We search 11 crystals of space group Amm2 for one with a minimum direct gap of 3.48 eV, within 0.04 eV, and calculate each candidate in turn with PBE+U in SIESTA. All structures come from a prior relaxation with PBEsol. We start from the mean atomic mass, already known for all candidates:

| candidate | mean atomic mass (u) |
|---|---|
| BaTi2PbO6 | 53.6 |
| SrTiO3 | 36.7 |
| KScHf2O6 | 53.7 |
| BaSrZr2O6 | 50.3 |
| BaCaTi2O6 | 36.9 |
| BaSrTi2O6 | 41.7 |
| BaTi2SnO6 | 44.8 |
| KLaZr2O6 | 45.6 |
| KLaHf2O6 | 63.1 |
| Sr2ZrTiO6 | 41.0 |
| KHf2BiO6 | 70.1 |

Earlier results for crystals of space group Amm2 show that those with a higher mean atomic mass mostly have a larger minimum direct gap. We use this to guide the choice.

We begin with Sr2ZrTiO6 and obtain a minimum direct gap of 3.37 eV. Since the value is too low, we try BaTi2SnO6, which has a higher mean atomic mass (44.8 u). It gives 2.33 eV. The result for BaTi2SnO6 runs against the rule of thumb, so other factors besides the mean atomic mass play a part. We need a higher result, so we take KHf2BiO6, with a higher mean atomic mass of 70.1 u. The calculation gives 3.92 eV. From the last two points, a straight line gave about 63.1 u for the mean atomic mass at the target. KLaHf2O6, with 63.1 u, was nearest among those left and gave 3.76 eV. Fitting a straight line to the last two results gives about 50.9 u for the mean atomic mass. The closest candidate left is BaSrZr2O6 (50.3 u), which yields 3.52 eV. The search ends with BaSrZr2O6, which gives 3.52 eV.